**Searching among crystals of space group Cm for a given bulk modulus**

The search concerns 11 crystals of space group Cm, and the goal is a bulk modulus of 76.53 GPa, within 4.00 GPa. With SevenNet-0+D3(BJ) in SevenNet, the candidates are calculated one at a time.

Each candidate has a mean nearest-neighbour distance known from earlier calculations. These values appear in the following table.

```
candidate    mean nearest-neighbour distance (Å)
Y3Al2In3N8                                  2.24
SrHfTaNbO8                                  1.98
AlGaSbAs                                    2.51
Y2SiGeO7                                    1.79
Al2In4AsPN4                                 2.09
GaIn3Se4                                    2.59
PtSn2SeS5                                   2.47
Sc2SiGeO7                                   1.76
La2SiGeO7                                   1.82
AlGaS3                                      2.30
MgZnGeO4                                    1.82
```

Previous results for crystals of space group Cm indicate that a larger mean nearest-neighbour distance mostly comes with a lower bulk modulus. Candidates are chosen with this in mind.

1. The search starts with Sc2SiGeO7. Its bulk modulus is 139.99 GPa.
2. With the last value too high, Y3Al2In3N8 is taken next, as its mean nearest-neighbour distance (2.24 Å) is larger. The calculation yields 166.13 GPa.
3. The result for Y3Al2In3N8 moved away from the target, against the rule of thumb, so the mean nearest-neighbour distance is evidently not all that counts. The search therefore continues. With the last value too high, GaIn3Se4 is taken next, as its mean nearest-neighbour distance (2.59 Å) is larger. The calculation yields 32.16 GPa.
4. Fitting a straight line to the last two results gives about 2.47 Å as the mean nearest-neighbour distance for the target. With 2.47 Å, PtSn2SeS5 is the nearest candidate left, and it comes out at 43.55 GPa.
5. The result lies below the target. The next candidate therefore has a smaller mean nearest-neighbour distance, namely AlGaS3 at 2.30 Å, and gives 75.83 GPa.

With this result inside the tolerance, the search among the crystals stops here.